Which of 14 crystals that contain gallium has a minimum direct gap of 1.729 eV, within 0.060 eV? The minimum direct gap is calculated with PBE+D3(BJ) in CP2K 2026.2 for one candidate at a time.

Earlier calculations give the mean nearest-neighbour distance of each candidate, as listed below.

<table>
<tr><th>candidate</th><th>mean nearest-neighbour distance (Å)</th></tr>
<tr><td>GaP (zinc blende)</td><td>2.363</td></tr>
<tr><td>GaInTe2 (P-6m2)</td><td>2.699</td></tr>
<tr><td>AlGa3P4 (Pmm2)</td><td>2.357</td></tr>
<tr><td>AlGa2Sb3 (P6_3mc)</td><td>2.665</td></tr>
<tr><td>GaInSe2 (P6_3mc)</td><td>2.579</td></tr>
<tr><td>GaP (wurtzite)</td><td>2.360</td></tr>
<tr><td>GaIn2AsP2 (P3m1)</td><td>2.480</td></tr>
<tr><td>GaInAg2S4 (I-4)</td><td>2.381</td></tr>
<tr><td>GaIn2P3 (P3m1)</td><td>2.460</td></tr>
<tr><td>AlGa2InS6 (R3)</td><td>2.395</td></tr>
<tr><td>AlGaIn2P4 (R3m)</td><td>2.423</td></tr>
<tr><td>Cs3GaCl6 (Fm-3m)</td><td>2.791</td></tr>
<tr><td>Al2GaAs3 (I-4m2)</td><td>2.457</td></tr>
<tr><td>GaIn2AsP2 (Imm2)</td><td>2.451</td></tr>
</table>

The choice of candidates rests on earlier results for crystals that contain gallium: in these, a larger mean nearest-neighbour distance usually comes with a smaller minimum direct gap.

The calculation for the first candidate, GaIn2P3, yields 0.502 eV. The result is too low. The next candidate therefore has a smaller mean nearest-neighbour distance: AlGa3P4, at 2.357 Å, which gives 1.690 eV. It is thus the crystal that was looked for.